# Biaxial strain in the (11-20) plane required for a target volume per atom in ZnS (P6_3mc)

The biaxial strain in the (11-20) plane at which the volume per atom of ZnS (P6_3mc) reaches 19.136 Å³, within 0.020 Å³, is sought by calculations with PBEsol in VASP. Only the settings -0.5, 0, +0.5 and +1 % are available for runs.

The first run, at 0 %, gives 19.242 Å³. The value obtained so far is too high. Since stretching a crystal usually gives it more volume, −0.5 % was run next, and 19.131 Å³ was obtained. The tolerance is met, and the search is concluded after two runs.